This part records a search among 12 crystals that contain scandium for a band gap of 0.946 eV, within 0.050 eV. Each candidate was calculated on its own with HSEsol in VASP 6.6.1. All structures come from an earlier relaxation with rev-vdW-DF2, and I used them as they were. The table below gives the known mean atomic mass of every candidate.

| candidate | structure | mean atomic mass (u) |
|---|---|---|
| Sc2Ge2Se5 | P-3m1 | 70.00 |
| Sc2SnTe4 | R-3m | 102.72 |
| ScNbPb2O6 | Pmm2 | 64.83 |
| Sc2GeSb2Te7 | P-3m1 | 108.27 |
| Sc3GeSbSe7 | P3m1 | 73.50 |
| Sc2GeSb2S7 | P-3m1 | 52.54 |
| ScGe2SbS5 | P3m1 | 52.48 |
| ScGaGe2Te5 | P3m1 | 99.77 |
| ScGeSb3Te7 | P3m1 | 114.67 |
| Sc2GeSb2Se7 | P-3m1 | 79.90 |
| Sc2SnTe4 | R3m | 102.72 |
| Sc4GeTe7 | P-3m1 | 95.47 |

I chose candidates using a trend from earlier results for crystals that contain scandium. Within this group, a higher mean atomic mass is mostly accompanied by a smaller band gap.

First I calculated Sc2GeSb2Se7 and got 0.666 eV. That is too low, so I moved to a crystal with a lower mean atomic mass: Sc3GeSbSe7, at 73.50 u. It gave 0.917 eV. With this result within the tolerance, the search is over after two runs, and this is the crystal I was after.